Among 13 crystals with the wurtzite structure, the aim is to find a crystal with a lattice parameter c of 6.2894 Å, within 0.0800 Å. The calculations use r2SCAN+D3(BJ) in VASP 6.6.1 and treat one candidate at a time.

The candidates are listed below together with their known mean atomic masses.

| candidate | mean atomic mass (u) |
|---|---|
| ZnS | 48.7 |
| LuS | 103.5 |
| CuCl | 49.5 |
| LiI | 66.9 |
| CuS | 47.8 |
| ZnSe | 72.2 |
| InN | 64.4 |
| BeSe | 44.0 |
| ZnO | 40.7 |
| ZnTe | 96.5 |
| CuI | 95.2 |
| BP | 20.9 |
| BN | 12.4 |

The search is guided by earlier results for crystals with the wurtzite structure, in which those with a higher mean atomic mass mostly also have a larger lattice parameter c.

The search starts with LiI, which gives a lattice parameter c of 7.3027 Å.

This is above the target, and ZnO is chosen next for its lower mean atomic mass of 40.7 u. It yields 5.2086 Å.

A straight line through the last two results puts the target at a mean atomic mass of about 54.2 u. Of the candidates left, CuCl comes nearest (49.5 u), and it gives 6.2522 Å.

This crystal is the one that was looked for, and the search ends after three runs.